Using r2SCAN+rVV10 in VASP, we calculate the formation energy of 12 crystals that contain niobium one at a time until one comes to −0.622 eV/atom, within 0.040 eV/atom.

The table below lists the known mean atomic mass of each candidate.

\begin{tabular}{lr}
\hline
candidate & mean atomic mass (u) \\
\hline
NbAg (Cmmm) & 100.4 \\
Nb2WMoS8 (Pmm2) & 60.2 \\
NbPtSe2S2 (C2/m) & 85.0 \\
NbMoSe3S (Pmm2) & 76.3 \\
NbSnSe3S (P3m1) & 80.1 \\
NbMo2Si6 (C222) & 50.4 \\
ZrTiNbN3 (P3m1) & 45.7 \\
ZrNb3Al2C2 (P3m1) & 56.0 \\
TiNbAl2 (Heusler) & 48.7 \\
NbAu2 (I4/mmm) & 162.3 \\
NbWMo2 (P4/mmm) & 117.2 \\
NbTeS (P-6m2) & 84.2 \\
\hline
\end{tabular}

Among crystals that contain niobium, a higher mean atomic mass has mostly gone together with a higher formation energy in earlier results. This helps us decide which candidate to try. For the first candidate, NbWMo2, the calculation gives −0.080 eV/atom. The value is too high. NbTeS has a lower mean atomic mass, namely 84.2 u, so it comes next, giving −0.829 eV/atom. A straight line through the last two results puts the target at a mean atomic mass of about 93.3 u. Of the candidates left, NbAg comes nearest (100.4 u), and it gives 0.265 eV/atom. The straight line through the last two results meets the target at a mean atomic mass of about 87.3 u, so NbPtSe2S2, with 85.0 u, comes next. It gives −0.641 eV/atom. The value agrees with the target within the tolerance, and the search is complete after four runs.